This section looks for a crystal among 9 crystals of space group I4mm that contain chlorine whose band gap is 1.3 eV, within 0.2 eV. Candidates are calculated one after another with PBE in Quantum ESPRESSO. Earlier calculations give the mean nearest-neighbour distance for every candidate, as listed here.

| candidate | mean nearest-neighbour distance (Å) |
|---|---|
| Cs2ScInBrCl5 | 2.86 |
| Y4Br3ClO4 | 2.54 |
| Ba3SrCl4F4 | 2.79 |
| Y4BrCl3O4 | 2.52 |
| BaSr3Cl4F4 | 2.74 |
| Cs2InSbBrCl5 | 2.95 |
| Cs2InBiBr5Cl | 3.11 |
| Cs2YInBrCl5 | 2.93 |
| Cs2InBiBrCl5 | 2.98 |

The choice of candidates follows a pattern seen in earlier results for crystals of space group I4mm that contain chlorine: a larger mean nearest-neighbour distance mostly comes with a smaller band gap.

The first candidate is BaSr3Cl4F4, and its band gap comes out as 5.8 eV. That is too high, so a crystal with a larger mean nearest-neighbour distance comes next: Cs2InBiBr5Cl, with 3.11 Å. It gives 0.9 eV. With the result too low, Cs2InBiBrCl5 follows, having a smaller mean nearest-neighbour distance of 2.98 Å. It gives 1.4 eV. With this result, the search has found its crystal.